**Searching crystals with the rock-salt structure for a chosen minimum direct gap**

Which of 12 crystals with the rock-salt structure gives a minimum direct gap of 6.1 eV? We accept results within 0.3 eV. Calculations use G0W0@PBEsol in VASP 6.6.1, one candidate at a time. The geometries come from an earlier relaxation with PBEsol.

The table below gives the known mean atomic mass of each candidate.

| candidate | mean atomic mass (u) |
|---|---|
| BaSe | 108.15 |
| CaS | 36.07 |
| KI | 83.00 |
| KF | 29.05 |
| CaSe | 59.52 |
| BaTe | 132.47 |
| BaS | 84.70 |
| KBr | 59.50 |
| NaI | 74.95 |
| LiF | 12.97 |
| LiI | 66.92 |
| PbS | 119.63 |

Earlier results for crystals with the rock-salt structure show a trend. Those with a higher mean atomic mass mostly have a smaller minimum direct gap. We use this to guide the choice.

Candidate 1 is KBr. It gives 7.1 eV.

Too high. We move to a higher mean atomic mass and try LiI (66.92 u). The result is 6.2 eV.

This crystal meets the target of 6.1 eV within the tolerance. We stop here, after two runs.